Calculations with r2SCAN in VASP are used to track down the pressure at which the volume per atom of InCuAg2 (P3m1) comes to 16.19 Å³, allowing a margin of 0.10 Å³. Because runs can only be performed at 0, 4, 8, 12 and 16 GPa, the question comes down to choosing among these settings.

The search begins at 4 GPa, where the result is 16.78 Å³.

It is known that pressure lowers the volume per atom. Since the value found so far is too high, the search shifts accordingly to 12 GPa, where the result is 15.79 Å³.

A straight line through the last two runs reaches the target at about 8.8 GPa. The nearest available setting is 8 GPa, which gives 16.24 Å³.

With that, the target of 16.19 Å³ is met within the tolerance, and three runs turned out to be enough.